The aim is to find the biaxial strain in the (0001) plane that gives Y2C (R-3m) a Fermi velocity of 2.169 ×10⁵ m/s, within 0.010 ×10⁵ m/s. This is worked out with a series of calculations using PBE in SIESTA. The possible settings are -3, -2, -1 and 0 %. Runs at other values are not an option.

The first run, at -1 %, gives 2.248 ×10⁵ m/s.

That lies above the target. To see which way to go, a second run is made at -3 %, and it gives 2.420 ×10⁵ m/s.

On a straight line through the last two points, the target sits at about -0.1 %. The closest setting available is 0 %, with a result of 2.171 ×10⁵ m/s.

That is close enough, and the search ends.

Here is the full list of runs, set out in the order in which they were made.

```
strain (%)  mean Fermi velocity (×10⁵ m/s)
-1                                   2.248
-3                                   2.420
0                                    2.171
```